## Search among sheets that contain tellurium for a crystal with a prescribed minimum direct gap

The aim was to identify, among 12 sheets that contain tellurium, a crystal whose minimum direct gap is 1.64 eV to within 0.04 eV, with each candidate calculated in turn by r2SCAN+D3(BJ) in the unnamed code.

The mean nearest-neighbour distance of each candidate is known from earlier calculations and is listed in the following table.

| candidate | form | mean nearest-neighbour distance (Å) |
|---|---|---|
| SiSbTe3 | single layer | 2.5909 |
| InBiTe3 | single layer | 2.9984 |
| In4TeSeS2 | 2 layers | 2.5823 |
| Bi2Sb2Te5Se | single layer | 3.0230 |
| Sb2Te3 | 2 layers | 3.0268 |
| W2TeS3 | single layer | 2.4538 |
| GeBiTe3 | 4 layers | 2.6683 |
| As2Te3 | single layer | 2.6940 |
| Mo3TeSeS4 | single layer | 2.4454 |
| ScBiTeSe2 | single layer | 2.8350 |
| ScAsTeSe2 | single layer | 2.7313 |
| Bi4Sb2Te9 | 2 layers | 3.0517 |

Since earlier results for sheets that contain tellurium show that a larger mean nearest-neighbour distance mostly goes with a smaller minimum direct gap, the candidates are chosen with this in mind.

A first calculation for InBiTe3 gives 1.24 eV. The value lies below the target, and the next candidate, ScAsTeSe2, has a smaller mean nearest-neighbour distance of 2.7313 Å. It yields 0.45 eV. For ScAsTeSe2, the result moved away from the target rather than toward it, indicating that more than the mean nearest-neighbour distance is at play. Since the result falls short of the target, we moved to a smaller mean nearest-neighbour distance and calculated Mo3TeSeS4 (2.4454 Å), obtaining 1.64 eV. Since this lies within the tolerance, this crystal is the one that was looked for, and three runs were needed in all.